For Al3GaO6 (R3), we vary the pressure until the lattice parameter a matches 4.8012 Å to within 0.0050 Å, calculated with PET-OMAD-S+D3(BJ) in UPET 0.3.1. The accessible settings are restricted to 0, 4, 8 and 12 GPa.

We start at 12 GPa and obtain 4.7424 Å. The value obtained so far is too low. It is known that pressure usually shortens the lattice parameters, so the search moves to 8 GPa and obtains 4.7634 Å.

Linear estimation from the two latest runs gives about 0.8 GPa. The nearest available setting is 0 GPa, which returns 4.8101 Å. As the target falls between the values at 0 GPa and 8 GPa, we try 4 GPa, which gives 4.7860 Å. Between the neighbouring settings 0 GPa and 4 GPa, the results enclose the target of 4.8012 Å without either falling inside the tolerance. The best available value is 4.8101 Å, obtained with 0 GPa. Interpolating linearly, the target would be reached at about 1.5 GPa.